This search concerns 10 crystals of space group C2, of which one with a minimum direct gap within 0.20 eV of 4.95 eV is to be found. Each candidate is evaluated separately in the unnamed code with PBE. The table below lists the candidates together with their mean atomic mass, which is available beforehand.

| candidate | mean atomic mass (u) |
|---|---|
| Ga3In2N5 | 50.9 |
| AlInHgSe2S2 | 80.6 |
| SiO2 | 20.0 |
| Ga3In2P5 | 59.4 |
| ScInN2 | 46.9 |
| SrCdAg4O4 | 69.6 |
| KInP2S7 | 40.0 |
| AlInHgTe2Se2 | 107.9 |
| ZnSi2SnO7 | 32.0 |
| YScSi2O7 | 27.5 |

The choice of candidates is guided by earlier results for crystals of space group C2, in which a higher mean atomic mass mostly goes with a smaller minimum direct gap. A first calculation for Ga3In2N5 gave a minimum direct gap of 0.53 eV. Being below the target, the result points to a lower mean atomic mass. For SiO2 (mean atomic mass 20.0 u), the calculation gave 5.65 eV. A straight line through the last two results put the target at a mean atomic mass of about 24.2 u. Of the remaining candidates, YScSi2O7 came nearest (27.5 u) and gave 4.85 eV. The result lies within the tolerance, and the crystal is taken as the one that was looked for.